Selecting among crystals that contain chlorine by maximum zone-centre phonon frequency without LO shift

The aim is to identify one of 14 crystals that contain chlorine with a maximum zone-centre phonon frequency without LO shift of 519.6 cm⁻¹, accurate to 20.0 cm⁻¹, and r2SCAN calculations in the unnamed code are carried out candidate by candidate.

For each of the candidates, the volume per atom has already been calculated in earlier work, and these values are collected in the table below.

```json
[
  {"candidate": "Cd2SbCl", "structure": "R3m", "volume per atom (Å³)": 33.275},
  {"candidate": "Cs2AgBiCl6", "structure": "Fm-3m", "volume per atom (Å³)": 31.627},
  {"candidate": "LaBi2ClO4", "structure": "P4/mmm", "volume per atom (Å³)": 17.888},
  {"candidate": "KCl", "structure": "rock salt", "volume per atom (Å³)": 31.153},
  {"candidate": "Cs2PtCl6", "structure": "Fm-3m", "volume per atom (Å³)": 30.682},
  {"candidate": "RbKCl2", "structure": "P4/mmm", "volume per atom (Å³)": 33.865},
  {"candidate": "K2ICl", "structure": "P4/mmm", "volume per atom (Å³)": 38.736},
  {"candidate": "Li5NCl2", "structure": "R-3m", "volume per atom (Å³)": 13.526},
  {"candidate": "BaSrBiCl", "structure": "P4/mmm", "volume per atom (Å³)": 38.379},
  {"candidate": "KIn2Cl3", "structure": "Immm", "volume per atom (Å³)": 32.120},
  {"candidate": "K4PCl", "structure": "R-3m", "volume per atom (Å³)": 37.993},
  {"candidate": "In2ICl", "structure": "P4/mmm", "volume per atom (Å³)": 38.347},
  {"candidate": "KAg2Cl3", "structure": "Immm", "volume per atom (Å³)": 24.081},
  {"candidate": "Tl2ICl", "structure": "P4/mmm", "volume per atom (Å³)": 39.381}
]
```

Earlier results for crystals that contain chlorine show that those with a larger volume per atom mostly have a lower maximum zone-centre phonon frequency without LO shift, and this trend guided the choice of candidates.

1. KIn2Cl3 is taken as the first candidate and yields 143.3 cm⁻¹.
2. Too low a result leads next to Li5NCl2, whose volume per atom of 13.526 Å³ is smaller, and the calculation gives 667.1 cm⁻¹.
3. A straight line through the last two results puts the target at a volume per atom of about 18.762 Å³. Of the remaining candidates, LaBi2ClO4 comes nearest with 17.888 Å³, and it gives 517.2 cm⁻¹.

The crystal thus satisfies the requirement, and the search concluded after three runs.